Searching crystals of space group P-43m for a target estimated Vickers hardness

Using VASP at the PBEsol level, I search 8 crystals of space group P-43m for an estimated Vickers hardness of 5.5 GPa, with a tolerance of 0.2 GPa, calculating one candidate at a time.

For each candidate, earlier calculations provide the mean nearest-neighbour distance, which I list below.

```
candidate  mean nearest-neighbour distance (Å)
In4As3N                                 2.3859
In4AsN3                                 2.2511
Ga4SbN3                                 2.1023
In4PN3                                  2.2330
Ga3BP4                                  2.1529
In4SbN3                                 2.2926
Al4SbAs3                                2.4990
Al4AsN3                                 2.0108
```

For crystals of space group P-43m, earlier results indicate that the estimated Vickers hardness is mostly lower where the mean nearest-neighbour distance is larger. This guides my choice. The first candidate is In4PN3, for which I obtain 6.3 GPa. Since the value is too high, the next candidate should have a larger mean nearest-neighbour distance. I take In4SbN3 (2.2926 Å), which yields 3.6 GPa. A linear estimate from the last two points gives a mean nearest-neighbour distance of about 2.2507 Å. I therefore calculate In4AsN3, with 2.2511 Å the closest remaining, and get 5.5 GPa. This crystal matches the target of 5.5 GPa within the tolerance, so it is the one I was looking for. The search took three runs.